Screening crystals of space group P3m1 by minimum optical phonon frequency

The search covers 16 crystals of space group P3m1, looking for a minimum optical phonon frequency of 203 cm⁻¹ give or take 6 cm⁻¹. Each candidate is calculated in turn, with PBE+D3(BJ) in VASP. Each candidate has a known volume per atom from earlier calculations. They are as follows.

| candidate | volume per atom (Å³) |
|---|---|
| Zn2BrCl3 | 22.2 |
| ZnCdSe2 | 25.6 |
| MgHgS2 | 24.0 |
| HfSn3Se6S2 | 24.6 |
| SiSeS | 19.3 |
| ZnHgPI | 27.3 |
| MgSiN2 | 10.8 |
| GaAlP2 | 20.2 |
| RhAsI | 21.9 |
| Hg2PI | 31.8 |
| TiAsCl | 20.4 |
| GaIn3Te2Se2 | 30.7 |
| WMoTeS3 | 18.9 |
| ScInCS | 20.5 |
| YAlO3 | 12.0 |
| MgSnN2 | 14.1 |

Among crystals of space group P3m1, a larger volume per atom has mostly gone with a lower minimum optical phonon frequency in earlier results. The search uses this as a guide, within crystals of space group P3m1.

1. For ZnCdSe2, the first candidate, the minimum optical phonon frequency is 35 cm⁻¹.
2. The result falls short. Choosing a smaller volume per atom leads to YAlO3 (12.0 Å³), which gives 137 cm⁻¹.
3. Below the target, so the search moves to a smaller volume per atom. MgSiN2, with 10.8 Å³, gives 204 cm⁻¹.

That result meets the target of 203 cm⁻¹, and the search stops after three runs.